Candidates come from a set of 12 films with (110) faces, and PBE calculations in CP2K give the density of states near the Fermi level of each in turn until one reaches 0.49 states/eV per atom, within 0.03 states/eV per atom.

For each candidate, earlier calculations supply the mean nearest-neighbour distance, shown in the table that follows.

```
candidate,crystal structure,film,mean nearest-neighbour distance (Å)
CoSi2(110),fluorite,11.4 Å,2.314
Ru(110),fcc,6.7 Å,2.574
InN(110),rock salt,8.2 Å,2.296
ZrTiN2(110),P4/mmm,4.5 Å,2.126
NbC(110),zinc blende,3.4 Å,2.012
Zr2CuPt(110),–,"9 Å, Cu at the surface",2.754
W6C5(110),C2/m,8.7 Å,2.030
Mo(110),bcc,6.7 Å,2.677
LaPtGe(110),I4_1md,7.6 Å,2.688
Pt(110),fcc,5.6 Å,2.710
HfTiN2(110),P4/mmm,6.6 Å,2.137
AgMo(110),–,"9 Å, Ag at the surface",2.682
```

Among films with (110) faces, a larger mean nearest-neighbour distance mostly goes with a higher density of states near the Fermi level, according to earlier results. The search uses this to choose among the candidates.

A calculation on Mo(110) opens the search and returns 1.01 states/eV per atom. To bring the result down toward the target, we choose a smaller mean nearest-neighbour distance: CoSi2(110) with 2.314 Å, giving 0.49 states/eV per atom. This crystal is the one the search looks for, so the search ends here.